The target is a minimum optical phonon frequency of 154.6 cm⁻¹, within 4.0 cm⁻¹, and the candidates are 9 crystals with the Heusler structure that contain tungsten. Calculations with r2SCAN in the unnamed code are run for one of them at a time.

From earlier calculations we already know the bulk modulus of every candidate. They are collected here.

```
candidate  bulk modulus (GPa)
PtWGe2                  199.1
AlNi2W                  230.7
Ti2TaW                  175.3
NbWMo2                  261.5
IrWGe2                  228.6
RuWGe2                  220.6
TaNb2W                  214.2
TaWMo2                  269.6
AlRu2W                  275.2
```

For crystals with the Heusler structure that contain tungsten, earlier results suggest that where the bulk modulus is higher, the minimum optical phonon frequency is mostly higher as well. That points us toward the next candidate. For TaWMo2, the first candidate, the minimum optical phonon frequency is 165.7 cm⁻¹. The result exceeds the target. Next comes NbWMo2, with a lower bulk modulus of 261.5 GPa, and it gives 187.4 cm⁻¹. With NbWMo2, the value went the wrong way despite the rule of thumb. Evidently the bulk modulus is not the only factor, and the search goes on. We are above the target, so we move to a lower bulk modulus and take AlNi2W (230.7 GPa). The result is 152.4 cm⁻¹. With this crystal the target of 154.6 cm⁻¹ is met, and the search ends after three runs.